To find the biaxial strain in the (0001) plane that brings the strain normal to the plane of GaAs (wurtzite) to -0.62 % (tolerance 0.10 %), we ran a series of GFN1-xTB calculations in tblite 0.8.0. Only the settings -2.4, -1.2, +1.2 and +2.4 % are accessible in the present set of runs.

We started at +2.4 %, which gives -1.10 %. At this stage the result was too low. It is known that a crystal that is stretched in a plane usually gets thinner across it, so -1.2 % was chosen next, giving 0.52 %. From a straight line through the two most recent points, the target lies at roughly +1.3 %. At +1.2 %, the closest setting available, we obtain -0.56 %. No further settings were tried, as this value falls within the tolerance. The search thus required three runs.